CaZnCl4 (single layer), minimum direct gap. Want 4.84 eV, within 0.01 eV. Will scan biaxial strain in its plane. r2SCAN calculations in GPAW 26.7.0. Structures were relaxed beforehand with a different method, PBE. Settings are limited to 0, +0.75, +1.5 and +3 %. Other values cannot be run.

Run 1, at 0 %, gives 4.87 eV. The first run used the setting at one end of the range. Its value was too high. Only settings on one side are left, so +0.75 % is next. It gives 4.82 eV. No setting meets the target. The target of 4.84 eV lies between the results for 0 % and +0.75 %. Neither result is within the tolerance. The closest is +0.75 %, with 4.82 eV. A straight line between the two results reaches 4.84 eV at about +0.45 %.